For TiGeO4 (F-43m), the biaxial strain in the (001) plane is changed until the band gap is 4.75 eV, within 0.01 eV. All runs are done with r2SCAN in VASP. Only the values -4.5, -3, -1.5 and 0 % can be sampled in the calculations.

We start at -1.5 %. The result is 4.78 eV. The result is above the target. A single run cannot show the direction, so the next run is at -3 %. It gives 4.75 eV. The result is within the tolerance, so the search stops. In total we made two runs.